The search covers 15 crystals that contain antimony and looks for a Debye temperature of 266.47 K, allowing 7.00 K. Candidates are calculated singly with MACE-MPA-0, using MACE. The table below lists the mean nearest-neighbour distance of each candidate, as known from earlier calculations.

| candidate | structure | mean nearest-neighbour distance (Å) |
|---|---|---|
| GaAlSb2 | P3m1 | 2.69 |
| GaIn5Sb2As4 | Pm | 2.65 |
| GaB3Sb3P | R3m | 2.17 |
| AlInSbN | R3m | 2.17 |
| GaInSb2 | R3m | 2.73 |
| Ga2In4Sb2AsP3 | Cm | 2.55 |
| GeSb2Te2Se2 | R-3m | 2.88 |
| BiSb3Te4Se2 | Cm | 2.92 |
| Mg6Sb3As | R-3m | 2.76 |
| B7Sb3P4 | R3m | 2.04 |
| Al2Ga4Sb2AsP3 | Cm | 2.45 |
| AlIn2SbAs2 | P3m1 | 2.61 |
| Al3GaSb2As2 | Amm2 | 2.55 |
| LaSb | rock salt | 3.28 |
| AlInSbP | Pmm2 | 2.53 |

For crystals that contain antimony, a larger mean nearest-neighbour distance has mostly been found together with a lower Debye temperature in earlier results. The search uses this to decide which candidate to calculate next.

The first calculation, for Ga2In4Sb2AsP3, yields 242.15 K.

Since the result lies below the target, a crystal with a smaller mean nearest-neighbour distance is taken next: Al2Ga4Sb2AsP3, at 2.45 Å, which gives 330.72 K.

Drawing a straight line through the two most recent results places the target near a mean nearest-neighbour distance of 2.52 Å. The nearest remaining crystal is AlInSbP, at 2.53 Å, which yields 266.65 K.

This crystal is therefore the one the search was looking for, and the search ends after three runs.